Using MACE-MPA-0 in MACE, I searched for the share of Ge replaced by In at which Si2Ge5Sn (Cm) has a distance to the site's neighbours of 2.555 Å, within 0.030 Å. As for the grid, it covers 0, 5, 10 and 20 % and nothing in between, since no other settings could be run.

A first run at 20 % yields 2.660 Å. With the first run at the end of the range already too high, the search could only move one way. Running 5 % gave 2.637 Å.

That moved the right way but not far enough, so the next run is at 0 %, further on. It gives 2.509 Å. No setting hits the target. The target of 2.555 Å lies between the results for 0 % and 5 %, two neighbouring settings, but neither is within tolerance. The closest is 0 % at 2.509 Å, and a straight line between the two results reaches the target at about 1.8 %.